Screening crystals that contain lanthanum by elastic constant C11

Which of the 17 crystals that contain lanthanum reaches an elastic constant C11 of 171.1 GPa, within 9.0 GPa, follows from calculations with PBE in Quantum ESPRESSO, run for one candidate at a time. The table below lists the mean nearest-neighbour distance for each candidate, taken from earlier calculations.

| candidate | structure | mean nearest-neighbour distance (Å) |
|---|---|---|
| LaLuO3 | P3m1 | 2.2637 |
| La2AlBiO6 | R-3 | 2.0869 |
| LaTl3 | Cu3Au type | 3.4659 |
| LaGaO3 | cubic perovskite | 2.1173 |
| LaZnPO | P4/nmm | 2.4376 |
| La2Si2O7 | Fd-3m | 1.9765 |
| NaLaSbI | P4/mmm | 3.2425 |
| LaIO | P4/nmm | 2.7691 |
| NaLiLa2Se4 | P4/mmm | 2.9317 |
| NaLaPI | P4/mmm | 3.0242 |
| LaBi | rock salt | 3.3306 |
| LaLuSO2 | P3m1 | 2.2256 |
| La3InSi | Pm-3m | 3.0858 |
| La3Sn | Cu3Au type | 3.5698 |
| LaOF | R-3m | 2.4690 |
| LaSn3 | Cu3Au type | 3.4041 |
| La2O3 | P-3m1 | 2.4464 |

For crystals that contain lanthanum, earlier results link a larger mean nearest-neighbour distance to a lower elastic constant C11 in most cases. The choice of the next candidate follows this trend.

La2Si2O7 comes first and gives 297.9 GPa. The value is too high, so NaLiLa2Se4, with a larger mean nearest-neighbour distance of 2.9317 Å, comes next and gives 95.1 GPa. A straight line through the last two results puts the target at a mean nearest-neighbour distance of about 2.5737 Å. Among the remaining candidates, LaOF comes nearest (2.4690 Å) and gives 175.4 GPa. With this match, the search concludes after three runs.